### WMo3S8 (Imm2): choosing the share of S replaced by Se to reach a target lattice parameter b

Using r2SCAN+D3(BJ) in VASP, we look for the share of S replaced by Se at which the lattice parameter b of WMo3S8 (Imm2) equals 25.556 Å to within 0.070 Å. For this question the available settings are 0, 12.5, 50, 75 and 100 %. Intermediate values cannot be run.

A first run at 0 % yields 24.675 Å. Since the first run, at the very edge of the range, fell short of the target, the search could only move one way. The run at 12.5 % followed and returned 24.893 Å. The last two points, joined by a straight line, suggest about 51 %. We take the nearest available setting, 50 %, which gives 25.575 Å. Since this is within the tolerance, we stop here.